Adjusting biaxial strain in the (100) plane to reach a chosen strain normal to the plane in AlIn3N4 (Pm)

Here the biaxial strain in the (100) plane is varied until the calculated strain normal to the plane of AlIn3N4 (Pm) lies within 0.1 % of 0.5 %. All runs use r2SCAN in VASP 6.6.1. The available settings are -1.5, -0.75, +0.75 and +1.5 %, and runs at any other setting are not possible.

Starting at +1.5 %, the workflow obtains -1.1 %. The value obtained so far is too low. Because a crystal that is stretched in a plane usually gets thinner across it, the search moves to -0.75 %, which gives 0.5 %. This meets the target of 0.5 %: at -0.75 % the value is 0.5 %, after two runs in total.